**Finding the biaxial strain in the (001) plane that gives NiIrRu2Si8 (P2/m) the wanted mean nearest-neighbour distance**

Task: find the biaxial strain in the (001) plane at which the mean nearest-neighbour distance of NiIrRu2Si8 (P2/m) reaches 2.3770 Å, within 0.0004 Å. We answer this with PBEsol calculations in VASP 6.6.1. You can run the calculation at -1, -0.5, 0, +0.5 and +1 %, but at no other setting.

Run 1 is at 0 %. We get 2.3750 Å. The current value is too low. Because stretching a crystal usually moves its atoms apart, the next setting is +1 %. This run gives 2.3806 Å.

A straight line through the last two runs reaches the target at about +0.36 %. The nearest available setting is +0.5 %. It gives 2.3772 Å. This is close enough to 2.3770 Å. We stop after three runs.

For reference, the table below lists the runs in the order in which they were carried out.

```
strain (%)  mean nearest-neighbour distance (Å)
0                                        2.3750
1                                        2.3806
0.5                                      2.3772
```